Among 13 crystals of three elements, a crystal with a band gap of 1.8 eV within 0.2 eV is sought. The band gap is obtained for one candidate after another from mBJ calculations in VASP. All crystal structures had been relaxed with PBEsol before the present calculations were made. The mean atomic mass of each candidate is already known and is listed below.

\begin{tabular}{lr}
\hline
candidate & mean atomic mass (u) \\
\hline
ScIn3O6 (R32) & 48.5 \\
GeSn3O8 (Pmm2) & 46.4 \\
In3Ag5Se4 (Cm) & 100.0 \\
ZnSnS2 (Pm) & 62.1 \\
Ga3AlAs4 (P-43m) & 67.0 \\
InHF2 (P4/mmm) & 38.5 \\
YNbO4 (P2/c) & 41.0 \\
InBO3 (R-3c) & 34.7 \\
GeCO4 (P2\_1) & 24.8 \\
CuAg3S2 (Ibam) & 75.2 \\
GaIn3O6 (R32) & 51.0 \\
Al5GaSb6 (Pm) & 77.9 \\
BaTiO3 (Amm2) & 46.6 \\
\hline
\end{tabular}

For crystals of three elements, earlier results indicate that the band gap is mostly smaller where the mean atomic mass is higher. This trend is used to select the next candidate. The initial candidate is CuAg3S2, which gives 1.2 eV. To raise the result, the next crystal has a lower mean atomic mass: Ga3AlAs4, at 67.0 u. Its calculation gives 1.7 eV. This is the crystal in question, and no further candidates are examined.